# Matching of a target minimum direct gap within a set of crystals that contain arsenic

Calculations with PBE in VASP are used to find, among 11 crystals that contain arsenic, a crystal whose minimum direct gap equals 1.1 eV to within 0.1 eV. Only one candidate is calculated at a time. The geometries were not relaxed in these calculations but had been optimized earlier with PBEsol.

The following table gives the known mean atomic mass of each candidate.

\begin{tabular}{lrr}
\hline
candidate & structure & mean atomic mass (u) \\
\hline
BAs & zinc blende & 42.9 \\
LiCr4AsO8 & I-4m2 & 29.8 \\
GaAs & wurtzite & 72.3 \\
InSbAsN & R3m & 81.4 \\
AuAsF4 & Cmmm & 58.0 \\
As2O3 & Pccn & 39.6 \\
Mg2As2O7 & C2/m & 28.2 \\
LiBeAs & P4/nmm & 30.3 \\
BaGa2As2 & P2\_1/c & 85.3 \\
AlGa2Sb2As & Imm2 & 80.8 \\
InAsF4 & Cmmm & 44.3 \\
\hline
\end{tabular}

Earlier results for crystals that contain arsenic show that those with a higher mean atomic mass mostly have a smaller minimum direct gap. This was used to guide the choice of candidates.

1. For Mg2As2O7, the first candidate, the minimum direct gap is calculated to be 3.4 eV.
2. Since the value is too high, the search moves to a higher mean atomic mass. For GaAs, with 72.3 u, 0.4 eV is obtained.
3. The straight line through the latest two results reaches the target near a mean atomic mass of 62.0 u. AuAsF4, whose mean atomic mass of 58.0 u is the closest of the remaining candidates, is calculated next and gives 1.0 eV.

As this value lies within the tolerance of the target, the search among the crystals was concluded with this candidate.